### Searching crystals of space group I4_1md for a wanted maximum zone-centre phonon frequency without LO shift

Which of these 9 crystals of space group I4_1md has a maximum zone-centre phonon frequency without LO shift of 171.5 cm⁻¹, within 20.0 cm⁻¹? I calculated the maximum zone-centre phonon frequency without LO shift one candidate at a time with PET-OMat-S in UPET.

Each candidate's mean atomic mass is already available. The list:

```
candidate  mean atomic mass (u)
LaInAs                      110
HfNbCN                       74
LiAlGe                       36
TiNbCN                       42
LaAlPb                      124
TiMoC                        52
VGeO4                        31
ZrNbCN                       53
NbN                          53
```

Past results on crystals of space group I4_1md point one way. A higher mean atomic mass usually comes with a lower maximum zone-centre phonon frequency without LO shift, and that helps decide what to try. First candidate: NbN. Its maximum zone-centre phonon frequency without LO shift comes out at 555.5 cm⁻¹. The result is above the target, so the next candidate should have a higher mean atomic mass. LaInAs has 110 u and comes out at 172.0 cm⁻¹. That matches the target of 171.5 cm⁻¹, and the search is done after two runs.